The question here is the isotropic strain at which MgS (rock salt) attains an energy above the undeformed crystal of 40 meV/atom, within 2 meV/atom, and it is answered by calculations with r2SCAN in the unnamed plane-wave code. Runs could be performed at -3, -2.5, -2, -1.5, -1 and -0.5 % and at no other settings.

A first calculation at -0.5 % gives 1 meV/atom. Here the value was too low, and the energy rises as the crystal is deformed further. The next setting chosen on that basis was -2 %, giving 17 meV/atom. Although the last step moved in the right direction, it fell short, and a run further on at -3 % gives 39 meV/atom. That result is within the tolerance, and no further runs were needed.